**Tuning the mean nearest-neighbour distance of InN (rock salt) by biaxial strain in the (001) plane**

To establish the biaxial strain in the (001) plane at which the mean nearest-neighbour distance of InN (rock salt) equaled 2.302 Å to within 0.002 Å, a series of MACE-MPA-0 calculations was run in MACE. Only the settings 0, +0.8, +1.6 and +2.4 % were available for the calculations.

A first calculation was performed at 0 % and yielded 2.347 Å. With the first result too high at an end of the available range, all remaining candidates lay on a single side. +0.8 % was tried next and gave 2.332 Å. A linear estimate based on the last two runs gave about +2.40 %, and the next calculation was made at the nearest setting, +2.4 %. It gave 2.303 Å. The target of 2.302 Å was thus met within the tolerance, and no further runs were made.